Sought is the biaxial strain in the (001) plane at which ZrTiO4 (I-4m2) has a mean nearest-neighbour distance of 2.0004 Å (within 0.0009 Å). Calculations with AM05 in SIESTA 5.4.2 are used for this. The runs are restricted to 0, +1.5, +3 and +4.5 %.

First, +3 % is tried. This gives 1.9930 Å. It is known that stretching a crystal usually moves its atoms apart. With the current value too low, the search was therefore moved to +4.5 %, which gave 1.9998 Å. The target of 2.0004 Å is reached within the tolerance. No further settings were tried.